Using VASP 6.6.1 and r2SCAN, we sought the pressure at which the lattice parameter a of In2CuAg (Pmm2) comes to 3.16 Å, with a tolerance of 0.01 Å. We can run at 0, 4, 8 and 16 GPa and at no other setting.

Starting at 8 GPa, we obtain 3.08 Å.

So far the result is too low, and pressure usually shortens the lattice parameters. The search therefore moves to 0 GPa, with 3.16 Å.

This lies close enough to the target of 3.16 Å, and the search is complete after two runs.